Selecting from crystals that contain hafnium by formation energy

Among 12 crystals that contain hafnium, we look for a formation energy of -2.476 eV/atom within 0.100 eV/atom, computing each candidate with PBE in VASP 6.6.1. For each candidate, the volume per atom is known from earlier calculations. The table lists these values.

```json
[
  {"candidate": "ZrHfTi2N4", "structure": "R3m", "volume per atom (Å³)": 10.8},
  {"candidate": "Hf2In2O7", "structure": "C2/m", "volume per atom (Å³)": 15.5},
  {"candidate": "Sr2HfMnO6", "structure": "P4/mmm", "volume per atom (Å³)": 12.9},
  {"candidate": "Zr2HfTiSe8", "structure": "P-42m", "volume per atom (Å³)": 23.6},
  {"candidate": "Hf2Al3Co", "structure": "P6_3/mmc", "volume per atom (Å³)": 16.2},
  {"candidate": "KLaHf2O6", "structure": "P4/mmm", "volume per atom (Å³)": 14.0},
  {"candidate": "ZrHfPb2O6", "structure": "P4/mmm", "volume per atom (Å³)": 14.5},
  {"candidate": "KYHf2O6", "structure": "Amm2", "volume per atom (Å³)": 14.0},
  {"candidate": "Hf4ZnPbC2", "structure": "P-6m2", "volume per atom (Å³)": 17.3},
  {"candidate": "Hf2Mn3CuBi3", "structure": "P6_3/mcm", "volume per atom (Å³)": 20.0},
  {"candidate": "HfTi2N3", "structure": "P2/m", "volume per atom (Å³)": 10.4},
  {"candidate": "Y4ZrHf3O14", "structure": "R-3m", "volume per atom (Å³)": 13.2}
]
```

Earlier results indicate that, among crystals that contain hafnium, the formation energy is mostly higher when the volume per atom is larger. We let this guide the search.

We begin with Zr2HfTiSe8 and find -1.004 eV/atom. Too high. Next comes Hf2Mn3CuBi3, with a smaller volume per atom of 20.0 Å³. We obtain 0.228 eV/atom. For Hf2Mn3CuBi3 the value moves the wrong way. The volume per atom guides the search only in part, and we continue. To lower the result, we pick Sr2HfMnO6, whose volume per atom is smaller at 12.9 Å³. The calculation gives -2.796 eV/atom. This is too low, so we take a crystal with a larger volume per atom next: KYHf2O6, whose volume per atom is 14.0 Å³. It gives -3.240 eV/atom. The rule of thumb fails for KYHf2O6, so more than the volume per atom matters here. We go on with the search. Since the result is too low, we go to a larger volume per atom: Hf2Al3Co, at 16.2 Å³, gives -0.489 eV/atom. Drawing a straight line through the last two results, we expect the target at a volume per atom of about 14.6 Å³. The nearest candidate left is ZrHfPb2O6 (14.5 Å³), which yields -2.508 eV/atom. The value meets the target of -2.476 eV/atom within the tolerance, so this crystal is the one we want.